For AlGa3O6 (Cm), which strain along [010] under uniaxial stress gives a mean nearest-neighbour distance of 1.835 Å, to within 0.001 Å? Calculations with PET-OMAD-S, run in UPET, will tell us. The runs are restricted to -3.6, -2.4, -1.2 and 0 %, and no other settings can be used.

Starting at 0 %, we obtain 1.837 Å. At this stage the value is too high. We know that stretching a crystal usually moves its atoms apart, so we move to -2.4 % and obtain 1.833 Å. A straight line through the last two runs reaches the target at about -1.2 %. The nearest available setting is -1.2 %, which gives 1.835 Å. The target of 1.835 Å is met within the tolerance, and the search ends here.